Using the biaxial strain in the (110) plane to bring the mean nearest-neighbour distance of SnO2 (rutile) to a wanted value

Suppose we need SnO2 (rutile) with a mean nearest-neighbour distance of 2.084 Å, within 0.001 Å. Which biaxial strain in the (110) plane achieves this? Calculations with PBEsol in VASP will tell. Calculations are available only at the following settings: 0, +1.2, +2.4 and +3.6 %.

The first run, at 0 %, gives 2.067 Å. Physics tells us that stretching a crystal usually moves its atoms apart. With the current value too low, the search moves to +2.4 %, which gives 2.084 Å. Here the result meets the target within the tolerance, and the search is complete after two runs.